Which of 14 crystals of space group Pmn2_1 has a minimum direct gap of 2.94 eV, within 0.10 eV? Runs with PBEsol in Quantum ESPRESSO test one candidate at a time. Table: volume per atom for each candidate, from earlier calculations.

| candidate | volume per atom (Å³) |
|---|---|
| OsSnSe | 19.361 |
| TiSnO4 | 11.263 |
| GaAlN2 | 10.929 |
| Li3VO4 | 10.485 |
| Li3AsO4 | 10.534 |
| CdHgS2 | 25.139 |
| TaNbO5 | 13.763 |
| AlInP2 | 22.692 |
| Ba2CdHgTe4 | 36.361 |
| AlBP2 | 15.518 |
| ZrTiO4 | 18.792 |
| ScNbO4 | 11.297 |
| OsSnTe | 21.677 |
| AgAsF4 | 12.932 |

Guide for the search: in earlier results for crystals of space group Pmn2_1, the minimum direct gap is mostly smaller where the volume per atom is larger.

Start with TaNbO5. The run gives 2.75 eV. The last result is too low, so the search moves to a smaller volume per atom. AgAsF4 (12.932 Å³) gives 2.19 eV. AgAsF4 moved the value away from the target, against the rule of thumb. The volume per atom alone does not decide the result. The search continues. Since the result falls short of the target, we turn to a smaller volume per atom and take Li3AsO4, with 10.534 Å³, which gives 4.37 eV. A linear estimate places the target near a volume per atom of 12.107 Å³. The next candidate is ScNbO4 (11.297 Å³), the closest of those remaining, with a result of 2.63 eV. Below the target. Next candidate: GaAlN2, with a smaller volume per atom of 10.929 Å³. Result: 2.89 eV. The candidate GaAlN2 gives 2.89 eV, which meets the target of 2.94 eV. The search used five runs.